### A screen of crystals of space group P-6m2 by maximum zone-centre phonon frequency without LO shift

Which of 14 crystals of space group P-6m2 has a maximum zone-centre phonon frequency without LO shift of 115.9 cm⁻¹, within 20.0 cm⁻¹? The maximum zone-centre phonon frequency without LO shift is calculated with PET-MAD-S 1.6 in UPET 0.3.1, one candidate at a time. Values of the volume per atom for all candidates, known from earlier calculations, are given here.

```
candidate  volume per atom (Å³)
Y2BiP3                    24.22
NbVRuC                    12.57
Lu4AsPSe3                 25.67
InPd2Sb                   20.25
Ti9Nb                     17.59
HfTiN2                    10.52
SnPbAs2                   30.28
TiNbAlC                   14.11
MgZr4GeC2                 17.84
Sc2AgSnN4                 13.82
Y2AlAs3                   23.11
KBa6Sc                    55.58
Be3TlBi2P                 22.04
Hf6AlSiC4                 14.81
```

For crystals of space group P-6m2, previous results suggest a simple guide: where the volume per atom is larger, the maximum zone-centre phonon frequency without LO shift is mostly lower. The candidates are picked with this in mind.

1. For Lu4AsPSe3, the first candidate, the calculated maximum zone-centre phonon frequency without LO shift is 247.9 cm⁻¹.
2. That is too high, so the next candidate has a larger volume per atom: SnPbAs2, with 30.28 Å³. It gives 169.5 cm⁻¹.
3. Since the result lies above the target, we turn to a crystal with a larger volume per atom. This is KBa6Sc, at 55.58 Å³, and it gives 104.9 cm⁻¹.

This crystal meets the target of 115.9 cm⁻¹, and the search stops after three runs.